## Finding the biaxial strain in the (0001) plane that gives CuCl (wurtzite) a target mean nearest-neighbour distance

Our aim is a mean nearest-neighbour distance of 2.3581 Å for CuCl (wurtzite), within 0.0020 Å. The setting to vary is the biaxial strain in the (0001) plane, and each run is a PBE calculation in GPAW 26.7.0. Runs can be done at -1, 0, +1 and +2 %, but not at any setting in between or beyond.

At 0 %, the first result is 2.3405 Å. Physics helps here: stretching a crystal usually moves its atoms apart. As the current value is too low, we move to +2 %. The result is 2.3717 Å. A linear estimate from the last two runs points to about +1.1 %. We use +1 %, the nearest setting we can run, and obtain 2.3572 Å. That falls close enough to 2.3581 Å, and the search is done.